**Search among crystals with the rock-salt structure for a target Fermi velocity**

Among 11 crystals with the rock-salt structure, one with a Fermi velocity of 9.75 ×10⁵ m/s within 0.30 ×10⁵ m/s is searched for. Each candidate is calculated in turn with PBE using SIESTA. Relaxation of the crystal structures had been carried out with PBEsol in advance. The mean atomic mass, already known for each candidate, is listed below.

| candidate | mean atomic mass (u) |
|---|---|
| TiN | 31 |
| MnSe | 67 |
| LuS | 104 |
| ScSe | 62 |
| ScS | 39 |
| NiS | 45 |
| NiH | 30 |
| AlAs | 51 |
| SnAs | 97 |
| TiSi | 38 |
| HfN | 96 |

Earlier results for crystals with the rock-salt structure show that those with a higher mean atomic mass mostly have a higher Fermi velocity. This is used to guide the choice of candidates.

The search starts with TiN, for which 7.29 ×10⁵ m/s is obtained. Too low. A higher mean atomic mass is chosen next, that of AlAs (51 u), which yields 7.38 ×10⁵ m/s. The result is too low. MnSe, whose mean atomic mass is higher at 67 u, follows and gives 5.43 ×10⁵ m/s. Contrary to the rule of thumb, MnSe lies further from the target, which shows that the mean atomic mass alone does not decide. The search goes on. Since the value is too low, LuS is calculated next for its higher mean atomic mass of 104 u. The result is 9.89 ×10⁵ m/s. This crystal is therefore the one that was sought, and the search ends.